**Matching a prescribed longitudinal speed of sound within a set of crystals that contain oxygen**

We seek, among 11 crystals that contain oxygen, a crystal whose longitudinal speed of sound equals 6.517 km/s to within 0.080 km/s. Each candidate is computed in turn with MACE-MPA-0 in MACE 0.3.16.

From earlier calculations, the volume per atom of every candidate is already known and is given in the following table.

| candidate | volume per atom (Å³) |
|---|---|
| MgMoPb2O6 (Fm-3m) | 13.04 |
| CaTiSeO2 (P3m1) | 15.22 |
| KLaSn2O6 (P4/mmm) | 13.82 |
| Eu3CoO4 (Pm-3m) | 14.95 |
| HfTi2Pb3O9 (Pmm2) | 13.91 |
| V3IrO8 (C2/m) | 10.57 |
| ErNbO2 (R-3m) | 12.28 |
| Zn2Cd2GeSnO8 (Pmm2) | 12.81 |
| AlGaCu2O4 (P2/m) | 10.89 |
| La5AlO9 (R3) | 16.03 |
| LiGaO2 (P4_12_12) | 11.72 |

Among crystals that contain oxygen, a larger volume per atom has mostly gone with a lower longitudinal speed of sound in earlier results. The choice of candidates follows this trend.

The first candidate, Eu3CoO4, gives a longitudinal speed of sound of 4.744 km/s. A smaller volume per atom is needed, and ErNbO2 (12.28 Å³) is calculated next, returning 6.398 km/s. Following a straight line through the last two results points to a volume per atom of roughly 12.09 Å³. The nearest candidate, LiGaO2 with 11.72 Å³, gives 6.076 km/s. The result for LiGaO2 moved away from the target, against the rule of thumb, so volume per atom is not the only factor. The search continues. Next is AlGaCu2O4, whose volume per atom of 10.89 Å³ is smaller. Its result is 6.500 km/s. With this, the crystal sought is found after four runs.